**Search over biaxial strain in the (001) plane for a chosen strain normal to the plane of SiO2 (rutile)**

This search sought the biaxial strain in the (001) plane giving SiO2 (rutile) a strain normal to the plane of -0.93 %, within 0.10 %. All runs used PBE with VASP 6.6.1. Runs were possible only at -2, -1, +1 and +2 %.

At -1 %, the first run gave 0.53 %.

The last value came out too high. As a crystal that is stretched in a plane usually gets thinner across it, the appropriate side was clear, and +2 % produced -0.95 %. This was within the tolerance, and the search for -0.93 % ended after two runs.